For SiGe (zinc blende), the aim is an ionisation energy of 4.758 eV, within 0.020 eV, by adjusting the thickness of a hydrogen-capped film with (110) faces. Each run is calculated with PBE in GPAW 26.7.0. No settings other than 4, 5.9, 7.9 and 9.9 Å were accessible to the calculations.

At 4 Å, the first run yields 5.037 eV. The value from the first run, made at an extreme setting, exceeds the target. With the search thus confined to one side, 7.9 Å follows and gives 4.621 eV. The results at 4 Å and 7.9 Å bracket the target. A run at 5.9 Å, between the two, gives 4.751 eV. The search thus ends after three runs, the target of 4.758 eV being met within the tolerance.